Adjustment of biaxial strain in the (001) plane to reach the required in-plane stress of TaNb3VN5 (Cm)

For TaNb3VN5 (Cm), the biaxial strain in the (001) plane is varied until the in-plane stress equals -14.3 GPa within 1.0 GPa. Each run is a PET-OMAD-S calculation in UPET. The set of permitted settings is -2, -1, +1 and +2 %. Runs outside this set are not possible.

The first run, at -1 %, gives -6.6 GPa. The current value is too high. Since more stretching needs more tensile stress, the next run uses -2 %. It gives -14.1 GPa. The target of -14.3 GPa is met within tolerance, and the search stops here.